This section describes a search among 9 crystals of space group Pm-3m for a bulk modulus of 73 GPa, with a tolerance of 1 GPa. Calculations are performed with PET-OMAD-S in UPET 0.3.1, one candidate at a time. Values of volume per atom from earlier calculations are given for each candidate in the following table.

| candidate | volume per atom (Å³) |
|---|---|
| Sc4Sb3P | 22.960 |
| Ba4TeS3 | 34.726 |
| Ba4TeSe3 | 37.109 |
| La4P3Se | 27.044 |
| Ba4SeS3 | 32.790 |
| Sr4TeS3 | 29.181 |
| Ba3PbSe4 | 33.705 |
| Ca4TeS3 | 24.750 |
| CaCd3O4 | 13.080 |

For crystals of space group Pm-3m, it is known from earlier results that a larger volume per atom is mostly accompanied by a lower bulk modulus. This trend is used to select the next candidate.

The first candidate is Ba4TeSe3, for which a bulk modulus of 36 GPa is obtained.

This result is below the target, so a crystal with a smaller volume per atom is taken next: La4P3Se, whose volume per atom is 27.044 Å³. It gives 64 GPa.

From the last two results, a linear estimate points to a volume per atom of roughly 23.809 Å³. Among those left, Sc4Sb3P is closest with 22.960 Å³. It returns 73 GPa.

The search ends here, since this crystal reaches the target of 73 GPa within the tolerance after three runs.